The question is which of 15 crystals of space group P4/mmm has a maximum zone-centre phonon frequency without LO shift of 1609.47 cm⁻¹, within 30.00 cm⁻¹. To answer it, the maximum zone-centre phonon frequency without LO shift is calculated with PET-OMat-S in UPET 0.3.1, one candidate after the other.

Each candidate is listed here with its mean atomic mass, which needs no new calculation.

```
candidate   mean atomic mass (u)
Re6SiGeC2                 124.20
TiAl6Mo                    38.21
Pb2TeS                    143.51
Ta4Co4NiRu                111.93
Ni2HgSi                    86.52
LiAl3Ni12                  49.51
K2FeAuH6                   33.71
AlSnTe2                   100.22
InCu2Au                   109.72
K2OsMoO6                   46.04
NiCu6Pt                    79.38
Na2PbPN                    59.63
CoCuSn4                    99.55
Ba2TiSnO6                  53.72
GePb3Se4                  126.26
```

Earlier results for crystals of space group P4/mmm show that those with a higher mean atomic mass mostly have a lower maximum zone-centre phonon frequency without LO shift. This guides the choice of candidates.

For Pb2TeS, the first candidate, the calculated maximum zone-centre phonon frequency without LO shift is 81.49 cm⁻¹.

This is too low, so a crystal with a lower mean atomic mass is tried next: K2FeAuH6, whose mean atomic mass is 33.71 u. It gives 1598.21 cm⁻¹.

With this result, the search has found its crystal after two runs.